This search seeks the strain along [100] under uniaxial stress at which the minimum direct gap of YAl2Ga4InN8 (Pm) equals 2.737 eV within 0.007 eV, computed with GLLB-SC in GPAW 26.7.0. All crystal structures had been relaxed with PBEsol prior to these calculations. The accessible settings are restricted to -2.4, -1.2, 0, +1.2 and +2.4 %.

The first run, at 0 %, gives 2.702 eV. Too low, but the trend is not yet known. A second run at +2.4 % yields 2.620 eV. From a straight line through the last two points, the target lies near -1.0 %. The run at -1.2 %, closest to it, yields 2.735 eV. With this result within tolerance, the search for 2.737 eV ends.

The following table collects all runs above, in order of execution.

```
strain (%)  minimum direct gap (eV)
0                             2.702
2.4                           2.620
-1.2                          2.735
```